# Dependence of the electron affinity of Bi4Sb2Te9 (single layer) on biaxial strain in its plane

Calculations with PBEsol in VASP were used to find the biaxial strain in its plane at which Bi4Sb2Te9 (single layer) has an electron affinity of 4.38 eV, within 0.02 eV. Runs can be performed at -1, -0.5, 0, +0.5 and +1 %, and at no other setting.

The starting point was 0 %, which gave 4.41 eV. The result exceeded the target. A second run at -0.5 % was needed to see which way to move, and it gave 4.33 eV. The search ends without a suitable setting. The neighbouring settings -0.5 % and 0 % bracket the target of 4.38 eV. Both results lie outside the tolerance. The nearer result is 4.41 eV, obtained at 0 %. Linear interpolation places the target at about -0.19 %.